Suppose we need Sc2InN3 (I4/mmm) with a band gap of 0.464 eV, within 0.004 eV. Which strain along [001] under uniaxial stress achieves this? Calculations with PBEsol in Quantum ESPRESSO 7.5 will tell. Calculations are available only at the following settings: -2.4, -1.2, 0, +1.2 and +2.4 %.

Starting at 0 %, the calculation yields 0.442 eV. So far the value is below the target. A second point at -2.4 % gives 0.486 eV.

Drawing a straight line through the last two points gives an estimate of about -1.2 %. We run the nearest setting, -1.2 %, and get 0.463 eV. We have reached the target of 0.464 eV within the tolerance, so we stop.